At which share of Ga replaced by Al does the longitudinal speed of sound of GaP (zinc blende) reach 6.88 km/s, within 0.09 km/s? To answer this I ran calculations with PBEsol in VASP 6.6.1. Runs are possible only at the following settings: 0, 25, 50, 75 and 100 %.

I began at 100 %, which gave 7.94 km/s. With the extreme setting of the first run giving too high a result, every remaining candidate lay on a single side of it. Of these, 75 % was tried next, and the calculation returned 7.32 km/s. A linear estimate from the last two runs places the target at about 57 %. I ran the nearest available setting, 50 %, and obtained 6.83 km/s. As this is within the tolerance, no further runs were needed. The search took three runs in total.